For Ba2LaSbO6 (R-3), the question is which biaxial strain in the (0001) plane brings the strain normal to the plane to 1.199 %, within 0.200 %. Runs with PBE in the unnamed plane-wave code settle it. Calculations are available only at the following settings: -2, -1, +1 and +2 %.

We begin at +1 % and obtain -0.929 %. It helps here to recall that a crystal that is stretched in a plane usually gets thinner across it. The value obtained so far is too low, so the next run uses -1 %, on the side this indicates, and yields 1.070 %. This is close enough to the target, and no further run is needed.